Finding a crystal with a set maximum zone-centre phonon frequency without LO shift among crystals that contain tantalum

I searched 13 crystals that contain tantalum for one with a maximum zone-centre phonon frequency without LO shift of 542 cm⁻¹, allowing 20 cm⁻¹ either way. The maximum zone-centre phonon frequency without LO shift of each candidate came from a separate MACE-MPA-0 calculation in MACE 0.3.16.

Previous calculations provide the volume per atom of all candidates, as follows:

| candidate | structure | volume per atom (Å³) |
|---|---|---|
| Ta2Ru2CN3 | P3m1 | 11.39 |
| HfTi2TaO8 | Imm2 | 11.62 |
| TaNbN2 | Pmm2 | 10.90 |
| YTiTa2O8 | C2 | 11.98 |
| HfTaO4 | I4_1/a | 11.27 |
| MgTiTa2O8 | P2 | 11.38 |
| TaNb7N8 | P2/m | 11.14 |
| Na3TaNb2O9 | Amm2 | 12.96 |
| TaV2MoP4 | P-6m2 | 14.15 |
| ZrTaSi2Ge2 | C2 | 16.19 |
| TaNb2P3 | Cmmm | 15.86 |
| TiTaSi | Pnma | 16.12 |
| TaCr3Si4 | R3 | 13.49 |

A helpful pattern from earlier work on crystals that contain tantalum is that those with a larger volume per atom mostly have a lower maximum zone-centre phonon frequency without LO shift. We can use that to decide which candidate to try.

1. I started with TaNb7N8, which gives 574 cm⁻¹.
2. Too high, so the next choice is a crystal whose volume per atom is larger. That is Ta2Ru2CN3, at 11.39 Å³, and it comes out at 545 cm⁻¹.

This crystal is the answer, since its result is within the tolerance of the target.